## Adjusting share of Ge replaced by Sn to reach a target lattice parameter a in SiGe3 (P-4m2)

This search looks for the share of Ge replaced by Sn that brings the lattice parameter a of SiGe3 (P-4m2) to 3.966 Å within 0.020 Å. All runs use r2SCAN in the unnamed plane-wave code. We can run the calculations at 0, 33.3, 50, 83.3 and 100 %, and at no other settings.

The search begins at 83.3 %, which gives 4.367 Å. Since the value is too high and a single run gives no direction, 100 % is tried next, with a result of 4.434 Å.

Next comes 33.3 %, on the other side, because the last step moved away from the target. The result is 4.134 Å. Since the value moved the right way but fell short, 0 % is tried next, with a result of 3.966 Å. That is close enough to 3.966 Å, and the search stops after four runs.